**Al4Ni3Ag (Cmmm): finding the biaxial strain in the (001) plane that gives a chosen density**

I looked for the biaxial strain in the (001) plane at which Al4Ni3Ag (Cmmm) has a density of 6.30 g/cm³, allowing 0.01 g/cm³ either way, and used PBEsol in VASP for every run. Runs can be done at -1.5, -0.75, 0, +0.75 and +1.5 % and at no other setting.

I began with a run at 0 % and got 6.40 g/cm³.
The current value is too high. Stretching a crystal usually lowers its density, so I chose +0.75 % as the next setting. It gave 6.35 g/cm³.
Following a straight line through the last two runs leads to about +1.50 %. The nearest available setting, +1.5 %, gave 6.30 g/cm³.
So +1.5 % is the setting I was looking for: it gives 6.30 g/cm³. The search ended after three runs.